The question here is at which pressure the volume per atom of GeSnN2 (R-3m) reaches 13.26 Å³, within 0.03 Å³. Calculations with MACE-MPA-0 in MACE are used to answer it. Calculations are available only at the following settings: 0, 2.5, 5 and 7.5 GPa.

A first calculation at 0 GPa yields 13.49 Å³. With the result too high, we can rely on a simple physical fact: pressure lowers the volume per atom. The setting that this suggests next is 5 GPa, and it gives 13.06 Å³.

Drawing a straight line through the two most recent results, the target lies at roughly 2.7 GPa. At the nearest setting, 2.5 GPa, the result is 13.27 Å³. The result lies within the tolerance of the target value, so no further runs are needed.